For CdCN2 (R-3m), the share of Cd replaced by Hg was varied to bring the lattice parameter b to 3.6128 Å, within 0.0050 Å. Each run was an HSE06 calculation in VASP. The only settings at which runs could be carried out were 0, 33.3, 66.7 and 100 %.

The first run, at 0 %, gave 3.5776 Å. The value from the first run was too low, and that run had been made at one end of the range of settings. This left only settings on one side, and of these 66.7 % was run next, giving 3.6456 Å. A linear estimate from the last two runs put the target at about 35 %. The closest setting available was 33.3 %, and the run there gave 3.6117 Å. As this was close enough to 3.6128 Å, the search was finished.